## Pressure needed to reach a target Fermi velocity in GaNiCuPd (F-43m)

We look for the pressure at which the Fermi velocity of GaNiCuPd (F-43m) equals 5.88 ×10⁵ m/s, allowing a tolerance of 0.01 ×10⁵ m/s. The answer comes from calculations with optB88-vdW in CP2K. Before these calculations, the structures had been relaxed with another method, PBE. Keep in mind that runs exist only for 0, 2.5, 5 and 10 GPa, so the answer must be one of these settings.

Run one is made at 5 GPa. It gives 5.81 ×10⁵ m/s. Too low so far. A second point is needed to see the direction, and the run at 0 GPa gives 5.71 ×10⁵ m/s. The last two results, joined by a straight line, reach the target at about 8.5 GPa. Taking the nearest available setting, 10 GPa, gives 5.88 ×10⁵ m/s. This is close enough to 5.88 ×10⁵ m/s to stop, after three runs in total.